Finding the uniaxial strain along z that gives MgO (rock salt) a chosen pressure

The uniaxial strain along z is varied until the pressure of MgO (rock salt), calculated with r2SCAN in the unnamed code, lies within 0.2 GPa of −2.9 GPa. Calculations are available only at +0.5, +1, +1.5, +2, +2.5 and +3 %.

The first run, at +1 %, gives −1.6 GPa. +2 % comes next and gives −3.0 GPa. It was chosen because the value so far is too high and stretching a crystal lowers the pressure in it.

This meets the target of −2.9 GPa within the tolerance after two runs. By interpolation, the value −2.9 GPa itself lies at about +1.929 %.